I wanted to find the biaxial strain in the (001) plane at which Mg5Cd2O7 (I4/mmm) has a band gap of 0.932 eV, give or take 0.020 eV, and used PBE in CP2K to get there. The only settings I can do runs at are -3, -1.5, 0, +1.5 and +3 %.

At 0 % the first calculation gives 1.084 eV. The value is above the target, and with a single point I can't tell the direction, so I tried +3 % next, which gives 1.244 eV. The straight line through the last two results hits the target around -2.9 %. The closest setting is -3 %, and that gives 0.868 eV. A straight line through the last two runs reaches the target at about -2.0 %. The nearest setting I can use is -1.5 %, which gives 0.984 eV. Neither -3 % nor -1.5 % is within the tolerance, although 0.932 eV lies between their results and there is no setting in between. -1.5 % is the closest, giving 0.984 eV. Linear interpolation gives about -2.2 % for the target.

To sum up, here is each run in the sequence I carried them out:

| strain (%) | band gap (eV) |
|---|---|
| 0 | 1.084 |
| 3 | 1.244 |
| -3 | 0.868 |
| -1.5 | 0.984 |